Screening magnesium vacancies by defect formation energy

The search covers 13 magnesium vacancies. The goal is a defect formation energy within 0.300 eV of 5.310 eV, computed with PET-OMat-S in UPET 0.3.1 for one candidate after another. Known outward shifts of the neighbours from earlier calculations, one per candidate:

```
candidate,crystal structure,defect,mean outward shift of neighbours (Å)
Mg2Zn3CdS6,P3m1,"Mg vacancy (site 2 of 2), cell of 35 atoms",-0.1
MgSiN2,Pna2_1,"Mg vacancy, cell of 31 atoms",0.2
Mg8SeS7,P3m1,"Mg vacancy (site 7 of 8), cell of 47 atoms",0.1
MgSnO3,R-3,"Mg vacancy, cell of 39 atoms",0.1
Mg3ZnSe4,R-3m,"Mg vacancy (site 1 of 2), cell of 31 atoms",0.0
Mg2CdHgTe4,Pm,"Mg vacancy (site 2 of 2), cell of 31 atoms",-0.2
MgCdSn2O6,R3,"Mg vacancy, cell of 39 atoms",0.1
Mg2SeS,Cm,"Mg vacancy (site 6 of 6), cell of 35 atoms",-0.2
Mg2SiO4,spinel,"Mg vacancy, cell of 55 atoms",0.1
Mg3B2O6,Pnnm,"Mg vacancy (site 1 of 2), cell of 43 atoms",0.1
Mg3AsP,Pmm2,"Mg vacancy (site 1 of 3), cell of 29 atoms",0.1
Mg5Hg3,P6_3/mcm,"Mg vacancy (5-fold site), cell of 31 atoms",-0.1
Li2Mg,Cmcm,"Mg vacancy, cell of 35 atoms",-0.1
```

Earlier calculations on magnesium vacancies show outward shifts of the neighbours and defect formation energies rising mostly together: a larger outward shift of the neighbours tends to come with a higher defect formation energy. The search relies on this.

1. The first candidate is the Mg vacancy in MgCdSn2O6, with a defect formation energy of 8.674 eV.
2. The last result is above the target, so the Mg vacancy in Mg2Zn3CdS6 follows, whose outward shift of the neighbours of -0.1 Å is smaller. It yields 5.265 eV.

This crystal is the match, and the search concludes.